A wanted mean nearest-neighbour distance for CsTmS2 (R-3m) by adjusting the biaxial strain in the (0001) plane

Calculations with SevenNet-l3i5 in SevenNet are used to find the biaxial strain in the (0001) plane at which the mean nearest-neighbour distance of CsTmS2 (R-3m) equals 2.921 Å within 0.002 Å. Only the settings -1, 0, +1 and +2 % are available for calculation, and no values in between can be run.

The first run, at 0 %, gives 2.934 Å. It is known that stretching a crystal usually moves its atoms apart. Because the current value is too high, the next run used -1 % and obtained 2.922 Å. That result is within the tolerance, and the search stops after two runs.